Search among cadmium-doped crystals for a target maximum gap near the Fermi level

The aim is to identify which of 12 cadmium-doped crystals has a maximum gap near the Fermi level of 1.490 eV within 0.100 eV. Candidates are calculated one after another with PBEsol in the unnamed plane-wave code. For each candidate, the distance to the site's neighbours obtained in earlier calculations is shown below.

```
candidate     crystal structure                                                              defect  mean distance to neighbours (Å)
MgCu2GeTe4                I-42m                                          Cd-doped, cell of 32 atoms                             2.79
Sc2GaInO6                    R3                                          Cd-doped, cell of 40 atoms                             2.22
ScTlS2                 P6_3/mmc  Cd-doped, +1% biaxial strain in the (0001) plane, cell of 32 atoms                             2.67
In2Bi2Sb2Te9                  –                                   Cd-doped, sheet, cell of 30 atoms                             3.04
CaF2                   fluorite                                          Cd-doped, cell of 48 atoms                             2.34
CuBS2                     I-42d                                          Cd-doped, cell of 40 atoms                             2.44
YGaO3                      Pnma                                          Cd-doped, cell of 40 atoms                             2.16
Cu2ZnSnSe4                  I-4                                          Cd-doped, cell of 32 atoms                             2.60
Ba3In2O5F2               I4/mmm                                          Cd-doped, cell of 24 atoms                             2.14
Sc2AlInO6                    R3                                          Cd-doped, cell of 40 atoms                             2.22
Al2GaInP4                   R3m                                          Cd-doped, cell of 32 atoms                             2.49
ZnCu2SiS4                Pmn2_1                                          Cd-doped, cell of 32 atoms                             2.50
```

Candidates are selected using a trend found in earlier results for cadmium-doped crystals: those with a larger distance to the site's neighbours mostly have a smaller maximum gap near the Fermi level.

A first calculation is made for Cd-doped Sc2GaInO6, yielding 2.829 eV. The last result exceeds the target. A candidate with a larger distance to the site's neighbours is therefore calculated: Cd-doped Al2GaInP4 (2.49 Å), which yields 1.090 eV. From the last two results, a linear estimate points to a distance to the site's neighbours of roughly 2.43 Å. Among those left, Cd-doped CuBS2 is closest with 2.44 Å. It returns 1.519 eV. With this result inside the tolerance, the crystal is identified as the one sought, after three runs.